# Finding a target mean nearest-neighbour distance among crystals of space group R-3m that contain platinum

This search looked among 11 crystals of space group R-3m that contain platinum for one with a mean nearest-neighbour distance of 2.79 Å, within 0.03 Å. Candidates were calculated one after another using LDA in VASP.

Each candidate's mean atomic mass was known beforehand, as listed here.

| candidate | mean atomic mass (u) |
|---|---|
| NiPt2IrSi2 | 116 |
| AlCu6Pt | 75 |
| CoPtO2 | 72 |
| NiPt | 127 |
| AuPt | 196 |
| PtIr | 194 |
| PtRu | 148 |
| PtRh | 149 |
| Ca2Pt3O8 | 61 |
| CoPtSi4 | 61 |
| Pt | 195 |

Candidates were chosen using a trend seen in earlier results for crystals of space group R-3m that contain platinum, where a higher mean atomic mass mostly came with a larger mean nearest-neighbour distance.

1. PtRh was taken as the first candidate. Its mean nearest-neighbour distance was 2.70 Å.
2. This was too low, so a crystal with a higher mean atomic mass came next: PtIr, with a mean atomic mass of 194 u. It gave 2.72 Å.
3. Being too low, this pointed to a crystal with a higher mean atomic mass. The choice was AuPt, with 196 u, and it gave 2.79 Å.

With this, the crystal matching 2.79 Å had been found, after three runs.